For CsCl (CsCl type), the share of Cl replaced by I giving a lattice parameter a of 4.06 Å, within 0.02 Å, is located through PBEsol calculations in VASP 6.6.1. Permitted settings for the runs are 0, 25, 50, 75 and 100 %. Intermediate values are not available.

Run 1 is at 75 %: 4.43 Å. The value is above target. To find the direction, the next run is at 100 %: 4.51 Å.

That step went the wrong way. At 50 %, on the opposite side, the result is 4.33 Å. The step moved toward the target but fell short, so 0 % is next: 4.07 Å. This is close enough to 4.06 Å. The search is complete.